This brief records a search among 12 crystals that contain nitrogen for a density of 7.164 g/cm³ (tolerance 0.200 g/cm³). Each candidate is calculated in turn with the unnamed code at the PBE level.

Each candidate is listed below together with its known mean atomic mass.

\begin{tabular}{lr}
\hline
candidate & mean atomic mass (u) \\
\hline
ZnSn3N2 (R-3m) & 75 \\
Ta2N (P-3m1) & 125 \\
Ga3As2N (P-3m1) & 62 \\
Ba2CaVC6N6 (Fm-3m) & 33 \\
AlGa2N3 (P3m1) & 35 \\
NbAl3N4 (Pm-3m) & 29 \\
Ru2Si2N (P4/mmm) & 54 \\
Cs2BN2 (P4/mmm) & 61 \\
CaGe2N3 (Cmc2\_1) & 38 \\
Zn2Sn5N (P-3m1) & 92 \\
ZnSn2N3 (Imm2) & 57 \\
Al3BN2 (P3m1) & 20 \\
\hline
\end{tabular}

For crystals that contain nitrogen, previous results indicate that the density is mostly higher where the mean atomic mass is higher. The choice of candidates is guided accordingly.

For the first candidate, Cs2BN2, the density comes out as 3.133 g/cm³. The value lies below the target. Moving to a higher mean atomic mass, the next choice is Zn2Sn5N (mean atomic mass: 92 u), with the result 7.065 g/cm³. This crystal therefore meets the requirement, and the search concludes after two runs.